# Searching crystals of space group Im-3m that contain platinum for a given formation energy

This entry searches 10 crystals of space group Im-3m that contain platinum for one with a formation energy of −0.74 eV/atom, within 0.03 eV/atom. Each candidate is calculated in turn with PBEsol in VASP.

The mean atomic mass of each candidate is already known and listed below.

```
candidate  mean atomic mass (u)
Au4Pt                       197
Al4NiPt3                     94
Mn3AlPt4                    122
Fe4Co3Pt                     74
Pt3Sn7                      142
Al4Ni3Pt                     60
In4Pt                       131
Hg4Pt                       199
Ga7Pt3                      107
In7Pt3                      139
```

In earlier results for crystals of space group Im-3m that contain platinum, the ones with a higher mean atomic mass mostly had a higher formation energy as well. This serves as a guide for the search.

1. The first crystal calculated is Ga7Pt3. Its formation energy is −0.54 eV/atom.
2. That is too high, so the next candidate has a lower mean atomic mass: Fe4Co3Pt, with 74 u. It gives 0.02 eV/atom.
3. The result for Fe4Co3Pt moved away from the target, against the rule of thumb, so the mean atomic mass is not all that counts. The search goes on. Since the result is above the target, a crystal with a lower mean atomic mass comes next. Al4Ni3Pt, at 60 u, gives −0.73 eV/atom.

The result falls within the tolerance, so this crystal is the answer and no more candidates need checking.